Search over biaxial strain in the (110) plane for a prescribed mean nearest-neighbour distance of Ge3Pb (P-4m2)

To identify the biaxial strain in the (110) plane giving a mean nearest-neighbour distance of 2.594 Å (tolerance 0.001 Å) for Ge3Pb (P-4m2), we performed PET-OMat-S calculations in UPET 0.3.1 at several settings. Runs are available at -1, -0.5, 0, +0.5 and +1 % and at no other settings.

Starting at 0 %, we obtain 2.602 Å. The value obtained so far is too high. Since stretching a crystal usually moves its atoms apart, the next run was made at −1 %, which gives 2.593 Å. This lies within the tolerance, and the search ends here. Exactly 2.594 Å would be expected near −0.889 %, as estimated by interpolation between the runs.